### Adjusting biaxial strain in the (10-10) plane to reach a specified density in GaInN2 (P3m1)

For GaInN2 (P3m1), the biaxial strain in the (10-10) plane is varied until the density comes to 6.187 g/cm³, within 0.010 g/cm³. The calculations use optB88-vdW in CP2K. No settings other than -1, 0, +1 and +2 % can be run.

A first calculation at 0 % yields 6.266 g/cm³. Value too high. The correction follows from the fact that stretching a crystal usually lowers its density, so +2 % is run next and gives 6.112 g/cm³. A linear estimate from the last two runs puts the target near +1.0 %. The next run is at +1 %, the closest setting available, and gives 6.189 g/cm³. This is within the tolerance, and the search ends after three runs.